**Matching a required formation energy within a set of crystals that contain tellurium**

Among 10 crystals that contain tellurium, a crystal with a formation energy of -0.463 eV/atom (tolerance 0.030 eV/atom) was sought. Each candidate was calculated in turn with r2SCAN in GPAW 26.7.0.

The mean atomic mass of each candidate was already known and is listed below.

| candidate | structure | mean atomic mass (u) |
|---|---|---|
| Cd2HgTeSeS | C2 | 110.67 |
| LaCrTeO6 | P-31c | 46.06 |
| GaIn2Te3 | Immm | 113.69 |
| GeSb2Te4 | I-4m2 | 118.08 |
| Ge6SnPbTe8 | Cm | 111.41 |
| Ag4TeSe | Pc | 106.34 |
| Cr5Te8 | C2/m | 98.52 |
| Sn8TeSe7 | C2/m | 101.88 |
| Zn3Cd3TeS5 | P3m1 | 68.44 |
| AlGaCdTe2S2 | C2 | 75.49 |

The candidates were ordered using a trend found in earlier results for crystals that contain tellurium: those with a higher mean atomic mass mostly had a higher formation energy. A first calculation for AlGaCdTe2S2 returned -0.746 eV/atom. Since the value fell short of the target, Cr5Te8 was chosen for its higher mean atomic mass of 98.52 u. The result was -0.456 eV/atom. This crystal satisfied the criterion, and the search was closed.